### Finding the number of layers that gives As2Te3 (C2/m) a chosen band gap

Our task concerns As2Te3 (C2/m). We look for the number of layers at which its band gap is 0.44 eV, within 0.01 eV. The calculations use PBE+D3(BJ) and run in the unnamed code. Only the following settings can be chosen for a run: 1, 2, 3 and 4 layers.

At 1 layer, the first calculation yields 0.67 eV. The first run sat at one end of the range of settings, and its result came out too high. That leaves settings on one side only. The next run, at 3 layers, gives 0.53 eV.

The result got closer to the target. It still has not reached it. We go on to 4 layers and get 0.44 eV. This value lies within the tolerance. The search ends after three runs.